### Target volume per atom of HfTi2CN2 (Immm): scan over biaxial strain in the (100) plane

The task was to find the biaxial strain in the (100) plane at which the volume per atom of HfTi2CN2 (Immm) reached 10.501 Å³, within 0.020 Å³. This was answered with calculations using PET-OMat-S in UPET. Runs could be carried out only at -2.4, -1.6, -0.8 and 0 %.

At 0 %, the first calculation gave 10.612 Å³. Because stretching a crystal usually gives it more volume, a value that was too high pointed towards -0.8 %. The run at -0.8 % gave 10.493 Å³. This result, 10.493 Å³ at -0.8 %, met the target, and the search was complete after two runs.